Finding the shear strain between [11-20] and [1-100] at which AlGa2P3 (P3m1) reaches a given band gap

At which shear strain between [11-20] and [1-100] does the band gap of AlGa2P3 (P3m1) come to 2.17 eV, within 0.01 eV? This is found out here by a series of calculations with HSE06@PBE, carried out in GPAW. The structures were not relaxed in these calculations. They had already been relaxed with PBE. For this question, the settings at which runs can be carried out are 0, +1.2, +2.4 and +3.6 %, and no others.

The first run is made at 0 %, and a value of 2.32 eV is obtained. A value that is too high was found at the first setting, which lies at the edge of the available range. All remaining candidates are on one side of it. +2.4 % is therefore chosen, and the result is 2.17 eV. The result is close enough to the target, 2.17 eV, and no further runs are needed. In total, two runs were made.